Using UPET 0.3.1 with PET-OMat-S, the formation energy was computed candidate by candidate to find which of 11 crystals that contain tantalum comes to -0.7558 eV/atom within 0.0300 eV/atom.

The mean nearest-neighbour distance of each candidate, known from earlier calculations, is listed in the following table.

| candidate | mean nearest-neighbour distance (Å) |
|---|---|
| Ta2W2Mo3 (C2/m) | 2.7542 |
| Ta2W3N5 (P-6m2) | 2.2056 |
| TaC (WC type) | 2.2752 |
| TaAl10Co (R-3) | 2.7055 |
| Ta2AlIr (Pmmm) | 2.7673 |
| TaVW2 (P2/m) | 2.7104 |
| TaAlCoIr (P4mm) | 2.5685 |
| TaNbV2N4 (Pm) | 2.1098 |
| Ta4CN (P31m) | 2.1720 |
| TaNb3C4 (R-3m) | 2.2406 |
| TaB2 (R-3m) | 1.9593 |

Earlier results for crystals that contain tantalum show that those with a larger mean nearest-neighbour distance mostly have a higher formation energy. This trend guided the choice of candidates.

For Ta2W3N5, the first candidate, the result is -0.5908 eV/atom. As the value is above the target, TaNbV2N4 is chosen next for its smaller mean nearest-neighbour distance of 2.1098 Å, and it gives -1.1568 eV/atom. A straight line through the last two results puts the target at a mean nearest-neighbour distance of about 2.1777 Å. Of the remaining candidates, Ta4CN comes nearest (2.1720 Å) and gives -0.7756 eV/atom. This crystal is therefore the one sought, and the search ends here.